Using PW91 in Quantum ESPRESSO, the electron affinity is calculated candidate by candidate until one of the 11 films with (110) faces comes within 0.100 eV of 1.814 eV. The geometries come from an earlier relaxation with PBEsol.

Each candidate's band gap comes from earlier calculations and is shown in the following table.

```
candidate,crystal structure,film,band gap (eV)
HgS(110),zinc blende,10.4 Å,0.50
PbS(110),rock salt,12.5 Å,1.06
Si3Ge2(110),C2/m,"7.7 Å, H-capped",1.49
GaSb(110),zinc blende,10.8 Å,0.46
InAs(110),zinc blende,12.9 Å,0.56
HfNF(110),half-Heusler,16.3 Å,3.16
LiAgCl2(110),–,"7 Å, Ag at the surface",2.03
InP(110),zinc blende,8.3 Å,1.29
LiCl(110),–,"7 Å, Li at the surface",5.10
SiGe(110),zinc blende,"5.9 Å, H-capped",1.54
GaN(110),zinc blende,9.5 Å,1.63
```

Within films with (110) faces, earlier results point to a smaller electron affinity for those with a larger band gap, in most cases. This serves as a guide in the search. Starting with InP(110), the calculation gives 3.963 eV. The result exceeds the target. Moving to a larger band gap, the next candidate is LiCl(110) (5.10 eV), which gives 1.736 eV. This crystal is the one that was looked for, found after two runs.